**A screen of crystals of space group F-43m that contain oxygen by maximum zone-centre phonon frequency without LO shift**

Which of 12 crystals of space group F-43m that contain oxygen has a maximum zone-centre phonon frequency without LO shift of 765.8 cm⁻¹, within 9.0 cm⁻¹? The maximum zone-centre phonon frequency without LO shift is calculated for one candidate at a time. The calculations use MACE-MPA-0 in MACE.

We start from known values. Earlier calculations give the volume per atom of all candidates, listed here.

| candidate | volume per atom (Å³) |
|---|---|
| HfTiSnPbO6 | 13.3 |
| K2MgSiO4 | 17.2 |
| LaTiAlSnO6 | 11.7 |
| RbIO4 | 24.9 |
| BaSiSO6 | 11.1 |
| Mg4SiPbO8 | 11.1 |
| Mg4SiSnO8 | 10.8 |
| MgSc4ZnO8 | 12.2 |
| BaSrHfGeO6 | 13.1 |
| SiSn6O8 | 19.0 |
| K2MgSnO4 | 22.3 |
| Mg4SiGeO8 | 10.1 |

Among crystals of space group F-43m that contain oxygen, a larger volume per atom mostly goes with a higher maximum zone-centre phonon frequency without LO shift. Earlier results show this. We use it to pick the next candidate.

K2MgSnO4 is calculated first. The result is 814.3 cm⁻¹.

The result is above the target. A crystal with a smaller volume per atom is needed. SiSn6O8 has a volume per atom of 19.0 Å³, and it gives 763.2 cm⁻¹.

That is close enough to 765.8 cm⁻¹. So this crystal is the answer. It took two runs.